The question addressed here is at which share of Ga replaced by Al the mean nearest-neighbour distance of GaSb (zinc blende) reaches 2.6706 Å, within 0.0010 Å. It is answered by PBEsol calculations in VASP 6.6.1. Calculations can be carried out only at 0, 25, 50, 75 and 100 %.

A first calculation at 50 % gives 2.6562 Å. As the result is too low and its dependence on the setting is not yet known, a second run follows at 25 %, which yields 2.6509 Å. The value moved away from the target. Reversing direction, the run at 75 % gives 2.6611 Å.

The last step went in the right direction but not far enough. The next run, at 100 %, further along, gives 2.6712 Å. This value meets the target of 2.6706 Å within the tolerance, and no further run is needed. From interpolation between the calculated points, a value of exactly 2.6706 Å corresponds to about 98.5 %.